Among 14 crystals of space group P2, the crystal with a maximum zone-centre phonon frequency without LO shift of 987.2 cm⁻¹, within 20.0 cm⁻¹, was searched for by calculating candidates individually with MACE-MPA-0 in MACE 0.3.16.

Prior calculations have established the mean nearest-neighbour distance of all the candidates, and we summarise them as follows.

| candidate | mean nearest-neighbour distance (Å) |
|---|---|
| ZrMoSi4 | 2.58 |
| SiSnSe4 | 2.38 |
| MgTa2SiO8 | 1.87 |
| LaLuTa2O8 | 2.00 |
| CaHfTa2O8 | 1.98 |
| MgTiTa2O8 | 1.93 |
| GaSiGeO6 | 1.68 |
| WSiGeO6 | 1.71 |
| Li6BiSbO8 | 2.06 |
| YScTa2O8 | 1.98 |
| YTaNbAlO8 | 1.95 |
| ZrTiV4Si12 | 2.50 |
| HfTiTaSi6 | 2.57 |
| HfTaMoSi6 | 2.57 |

For crystals of space group P2, previous calculations indicate that those with a larger mean nearest-neighbour distance mostly have a lower maximum zone-centre phonon frequency without LO shift, and the next candidate was chosen on this basis.

For the first candidate, ZrTiV4Si12, the calculation gave 418.8 cm⁻¹. With the result below the target, the search moved to WSiGeO6, whose mean nearest-neighbour distance is smaller at 1.71 Å, and obtained 935.1 cm⁻¹. To raise the value, a candidate with a smaller mean nearest-neighbour distance was selected. GaSiGeO6, with 1.68 Å, gave 981.8 cm⁻¹. This crystal thus satisfies the target of 987.2 cm⁻¹ and concludes the search.